Which of 9 crystals that contain oxygen has a volume per atom of 15.0 Å³, within 0.2 Å³? The volume per atom is calculated for one candidate at a time. The calculations use PBEsol in the unnamed code.

The table lists the mean atomic mass of each candidate. These values are already known.

```
candidate,structure,mean atomic mass (u)
Li2PbO2,P2_12_12_1,50.6
Lu2TiCoO6,Fm-3m,55.3
SiSn3O8,Cmmm,42.7
Cs6BrCl3O,R-3c,90.9
LiMnSO,P3m1,27.5
ZnSn3O4,Cmmm,60.7
Mg5Zn2O7,C2/m,26.0
LaAl2BO6,R32,30.0
Ba2TaSbO6,P4/mmm,67.3
```

The choice is guided by earlier results. In crystals that contain oxygen, the mean atomic mass and the volume per atom mostly rise together. A higher mean atomic mass points to a larger volume per atom. First comes Lu2TiCoO6. Its result is 10.5 Å³. The value falls short. So the search moves to a higher mean atomic mass. Next is Ba2TaSbO6, with 67.3 u. It yields 14.9 Å³. The value lies within the tolerance. The crystal we wanted has been found.